For FeNiB2 (Amm2), the strain along [010] under uniaxial stress that brings the volume per atom to 7.828 Å³ within 0.007 Å³ was sought through calculations with MACE-MPA-0 in MACE 0.3.16. No settings other than -2, -1, 0, +1 and +2 % can be used in the calculations.

The first run, at +1 %, gave 7.863 Å³. Because stretching a crystal usually gives it more volume, a value that is too high indicates on which side the next setting should lie. Accordingly, 0 % was tried, with a result of 7.827 Å³. This result is within the tolerance, so the search was concluded.